## Finding the biaxial strain in the (100) plane that gives Si3Ge (P-4m2) a chosen minimum direct gap

The question is at which biaxial strain in the (100) plane the minimum direct gap of Si3Ge (P-4m2) reaches 0.72 eV, within 0.02 eV. Calculations with PBE in CP2K are used to answer it. No settings other than 0, +1.2, +2.4 and +3.6 % can be run.

The initial run is made at 0 % and gives 0.83 eV.

The first run used an extreme setting, and its value was too high. Only settings on one side therefore remain. The next run uses +1.2 %. It gives 0.73 eV. With this value the target is reached within the tolerance. The search is complete.